Our goal is a refractive index of 2.05, within 0.03, among 10 crystals of space group I-4 that contain oxygen. We compute the refractive index of one candidate after another with r2SCAN in the unnamed code.

The next table collects the minimum direct gap for each candidate, as found in earlier calculations.

| candidate | minimum direct gap (eV) |
|---|---|
| YScV2O8 | 2.9 |
| LaYV2O8 | 3.3 |
| YV2InO8 | 2.5 |
| YV2AlO8 | 2.5 |
| BeTeO4 | 3.8 |
| BPO4 | 8.5 |
| LuYV2O8 | 3.1 |
| YV2GaO8 | 2.3 |
| LiGeBO4 | 5.8 |
| SnSiO4 | 4.2 |

The choice follows a trend seen in earlier results for crystals of space group I-4 that contain oxygen. Those with a larger minimum direct gap mostly have a lower refractive index.

Our first choice, SnSiO4, yields 1.57.

The result falls short, so we pick YV2GaO8, whose minimum direct gap is smaller at 2.3 eV. We obtain 2.31.

We need a lower value, so we choose LaYV2O8, with a larger minimum direct gap of 3.3 eV. Its result is 2.13.

A straight line through the last two results puts the target at a minimum direct gap of about 3.7 eV. Of the candidates left, BeTeO4 comes nearest (3.8 eV), and it gives 1.69.

With a target of 2.05, the results and the search rule bound the minimum direct gap below by 3.3 eV and above by 3.8 eV. No untried candidate lies within these bounds, so the search stops after four runs without a result. The closest result is that of LaYV2O8, 2.13.